Which of 14 crystals of three elements has a minimum direct gap of 1.8 eV, within 0.2 eV? The minimum direct gap is calculated for one candidate at a time with r2SCAN in the unnamed plane-wave code. The calculations start from structures that had already been relaxed with PBE.

The mean atomic mass of each candidate is already known:

| candidate | structure | mean atomic mass (u) |
|---|---|---|
| CaMnSe2 | I4_1/amd | 63.24 |
| HfSnO4 | R-3m | 60.20 |
| Li6MgO4 | P6_3mc | 11.81 |
| AuSbO2 | R-3m | 87.68 |
| KScF4 | I-4m2 | 26.67 |
| CuAg3Cl4 | R-3m | 66.12 |
| YTaO4 | P2_1 | 55.64 |
| Zn3CdO4 | Pm | 46.57 |
| Cd5Te4Se | R3m | 115.14 |
| InAlSb2 | R3m | 96.33 |
| Al2GaN3 | Cm | 27.62 |
| Sc7InN8 | C2/m | 33.85 |
| ZrWO5 | Pmm2 | 50.72 |
| Na6MgO4 | P6_3mc | 20.57 |

Among crystals of three elements, a higher mean atomic mass has mostly gone with a smaller minimum direct gap in earlier results, and the search uses this.

Al2GaN3 is calculated first and gives 3.7 eV.

To bring the value down, the next choice has a higher mean atomic mass: HfSnO4, with 60.20 u, giving 3.3 eV.

Since the value exceeds the target, we pick InAlSb2, with a higher mean atomic mass of 96.33 u. Its result is 0.5 eV.

By a linear estimate, the target corresponds to a mean atomic mass of about 79.56 u. The next candidate is AuSbO2, nearest at 87.68 u, which gives 1.8 eV.

This crystal is the match, and the search concludes.